Calculations with r2SCAN+D3(BJ) in GPAW 26.7.0 were made, one candidate at a time, to find which of 12 crystals that contain germanium reached a minimum direct gap of 3.99 eV, within 0.10 eV. Prior to these calculations, PBE had been used to relax the crystal structures. The table below gives the mean atomic mass of every candidate, which was known beforehand.

```
candidate,structure,mean atomic mass (u)
Cs2GePbI6,P4/mmm,131
Si5GeC6,P3m1,24
GeO2,P3_221,35
CdGeAsN,P3m1,68
CsGeCl3,cubic perovskite,62
Si2GeO6,C2,25
GeO2,rutile,35
GeSe2,I-42d,77
GeO2,P3_121,35
GeO2,R32,35
Si3GeO8,C2/m,24
Cs2GePbCl6,P4/mmm,76
```

For crystals that contain germanium, a higher mean atomic mass had mostly coincided with a smaller minimum direct gap in earlier results, so candidates were selected with this in mind.

For the first candidate, Si2GeO6, the calculation gave a minimum direct gap of 5.48 eV.

To bring the value down, the search moved to a higher mean atomic mass: CsGeCl3, with 62 u, gave 1.21 eV.

The value fell short of the target, and GeO2 (P3_221), whose mean atomic mass of 35 u was lower, was calculated next. It gave 3.93 eV.

This was the crystal that had been sought, and the search ended there.